At which share of Pt replaced by Pd does GaPt3 (Cu3Au type) attain a density of 10.5 g/cm³, within 0.4 g/cm³? PBE calculations in VASP address this. Within this study, simulations are restricted to 0, 16.7, 50, 83.3 and 100 %.

The first run, at 50 %, gives 14.3 g/cm³.

Above target after one run, the search continues at 0 %, with a result of 17.8 g/cm³.

The last step went the wrong way, so 100 %, on the other side, is next. It gives 10.7 g/cm³.

This value is within the tolerance, and the search stops here after three runs.